Target: a Fermi velocity of 7.010 ×10⁵ m/s for HgSnTeSe (Pmm2), to within 0.030 ×10⁵ m/s, by varying the strain along [010] under uniaxial stress. Calculations were done with r2SCAN in VASP. Calculations can only be run at the following settings: 0, +1.5, +3 and +4.5 %.

The run at +3 % comes out at 6.917 ×10⁵ m/s. That is too low, and one run does not show which way to go, so we tried +4.5 % next, which gives 6.901 ×10⁵ m/s. This went in the wrong direction. Turning to the other side, the run at +1.5 % gives 7.066 ×10⁵ m/s. The search ends without a match. The results for +1.5 % and +3 %, which are neighbours, bracket 7.010 ×10⁵ m/s, yet both fall outside the tolerance. +1.5 % comes closest with 7.066 ×10⁵ m/s. Linear interpolation puts the target at about +2.1 %.